At which biaxial strain in the (100) plane does the density of Ga3InSe4 (Cm) reach 5.235 g/cm³, within 0.010 g/cm³? We answered this with calculations using PET-MAD-S 1.6+D3(BJ) in UPET. Calculations are available only at -1.6, -0.8, 0, +0.8 and +1.6 %, so the answer is limited to these settings.

A first calculation at 0 % yields 5.182 g/cm³.
So far the result is too low. Because stretching a crystal usually lowers its density, the search continued with -0.8 % and obtained 5.240 g/cm³.
That settles it: -0.8 % gives 5.240 g/cm³, which meets the target.
Between the runs, an interpolation places the exact value of 5.235 g/cm³ at roughly -0.731 %.